At which biaxial strain in the (001) plane does the mean nearest-neighbour distance of Sb2S3 (C2/m) reach 2.5688 Å, within 0.0008 Å? Calculations with vdW-DF-C09 in SIESTA answer this. At settings other than -3, -1.5, 0, +1.5 and +3 %, no runs can be done.

First run: +1.5 %, giving 2.5772 Å. It is known that stretching a crystal usually moves its atoms apart. With the current value too high, that points to 0 %, and the run there gives 2.5736 Å. By a linear estimate, the target lies at about -2.0 %. Running at the nearest setting, -1.5 %, yields 2.5693 Å. The target of 2.5688 Å is met within the tolerance, and the search is complete after three runs.